# Finding the pressure at which Nb2AlC (P6_3/mmc) reaches a target lattice parameter a

This section seeks the pressure that brings the lattice parameter a of Nb2AlC (P6_3/mmc) to 3.0606 Å, within 0.0020 Å. The calculations are done with PBEsol in the unnamed plane-wave code. Within this work, runs are possible at 0, 2, 4 and 6 GPa and at no other settings.

First, 0 GPa is tried, giving 3.0910 Å. It is known that pressure usually shortens the lattice parameters. With the present value too high, the next run therefore uses 2 GPa, which yields 3.0801 Å. From a straight line through the last two points, about 5.6 GPa should reach the target. Running at the nearest setting, 6 GPa, gives 3.0594 Å. The tolerance is satisfied at this point, which concludes the search.